## A survey of single layers that contain oxygen for a chosen ionisation energy

Which of 14 single layers that contain oxygen has an ionisation energy of 6.480 eV, within 0.200 eV? The ionisation energy is determined for one candidate at a time with the unnamed code using PBE+D3(BJ).

The table below lists the mean nearest-neighbour distance of each candidate, taken from earlier calculations.

| candidate | mean nearest-neighbour distance (Å) |
|---|---|
| V2O5 | 1.70 |
| NbI2O | 2.34 |
| MgSn2O3 | 2.12 |
| ZnSn2O3 | 2.10 |
| Au2SO4 | 1.66 |
| NiO2 | 1.88 |
| Bi2S2O | 2.50 |
| WMoO4 | 2.03 |
| LuBiS2O | 2.45 |
| LaYI2O2 | 2.65 |
| PbO | 2.25 |
| Nb2O5 | 1.84 |
| As2O3 | 1.81 |
| CdMoTeO6 | 1.87 |

The choice of candidates was guided by earlier results for single layers that contain oxygen, in which a larger mean nearest-neighbour distance is mostly accompanied by a lower ionisation energy.

The first calculation, for PbO, returns 4.722 eV.

The value lies below the target, which points to a candidate whose mean nearest-neighbour distance is smaller. For NiO2, with 1.88 Å, the result is 8.109 eV.

A straight line through the last two results puts the target at a mean nearest-neighbour distance of about 2.06 Å. Of the remaining candidates, WMoO4 comes nearest with 2.03 Å, and it gives 6.507 eV.

The crystal thus satisfies the requirement, and the search concluded after three runs.